### Searching crystals with the Heusler structure for a chosen maximum atomic spin moment

We searched 14 crystals with the Heusler structure for one with a maximum atomic spin moment of 1.42 μB, within 0.10 μB, computing the maximum atomic spin moment of each candidate in turn with WC in SIESTA. We took structures that had already been relaxed with PBEsol. For each candidate the density of states near the Fermi level is already known from earlier calculations:

| candidate | DOS within 0.2 eV of the Fermi level (states/eV per atom) |
|---|---|
| MnAg2Sn | 0.31 |
| MnCo2Si | 0.30 |
| MnCu2Sb | 0.45 |
| MnInNi2 | 0.66 |
| FeRu2Sn | 0.61 |
| Co2ReSi | 1.71 |
| CrAlCo2 | 0.96 |
| MnRh2Ge | 0.50 |
| MnNi2Sn | 0.63 |
| MnPd2Sb | 0.39 |
| MnPt2Sb | 0.55 |
| TiMnRh2 | 0.32 |
| VAlCo2 | 0.52 |
| LuMnRh2 | 0.46 |

The choice is guided by earlier results for crystals with the Heusler structure, in which a higher density of states near the Fermi level mostly came with a smaller maximum atomic spin moment. We started with MnRh2Ge, which gives 3.61 μB. Since the result is too high, we chose CrAlCo2, whose density of states near the Fermi level is higher at 0.96 states/eV per atom, and obtained 1.49 μB. This lies within the tolerance around the target of 1.42 μB, so this crystal is the one sought, found after two runs.